# Search over pressure for a target lattice parameter c of MoS2 (P6_3/mmc)

The aim is to find the pressure at which MoS2 (P6_3/mmc) has a lattice parameter c of 11.82 Å, within 0.03 Å. Each run is a rev-vdW-DF2 calculation in Quantum ESPRESSO. Only the settings 0, 1.5, 3 and 4.5 GPa are available for runs.

Run 1, at 0 GPa: 12.36 Å. Because pressure usually shortens the lattice parameters, a value that is too high calls for a move toward 3 GPa. That run gives 11.91 Å.

Moving further the same way, to 4.5 GPa, gives 11.77 Å. Result: no setting within tolerance. Best available is 4.5 GPa at 11.77 Å. The target of 11.82 Å falls between 3 GPa and 4.5 GPa, and a linear fit between them gives about 4.0 GPa.

The following table gives all runs in the order in which they were carried out.

| pressure (GPa) | c (Å) |
|---|---|
| 0 | 12.36 |
| 3 | 11.91 |
| 4.5 | 11.77 |